# Screening crystals of space group C2 for a target volume per atom

The question is which of 11 crystals of space group C2 has a volume per atom of 26.76 Å³, within 0.70 Å³. The volume per atom is calculated for one candidate at a time with LDA in CP2K 2026.2. Each candidate's mean atomic mass, known beforehand, appears in the table below.

| candidate | mean atomic mass (u) |
|---|---|
| Al3Ga2P5 | 37.5 |
| GaAg2BSe2S2 | 64.8 |
| Al3Ag5 | 77.5 |
| Al4N3F3 | 20.7 |
| Al2Ga4SbAs4P | 65.4 |
| In5As3P2 | 86.1 |
| CO2 | 14.7 |
| Ga2In4Sb3As2P | 95.4 |
| V2ZnCdO7 | 35.6 |
| Al3Ga2Sb5 | 82.9 |
| Al3Ga2As5 | 59.5 |

For crystals of space group C2, earlier results point to a link: a higher mean atomic mass usually comes with a larger volume per atom. The search uses this as a guide. Starting with Ga2In4Sb3As2P, the calculation gives 27.98 Å³. This is too high, so a crystal with a lower mean atomic mass is next: In5As3P2, with 86.1 u. It gives 26.51 Å³. Here the search stops, since this crystal meets the target within the tolerance.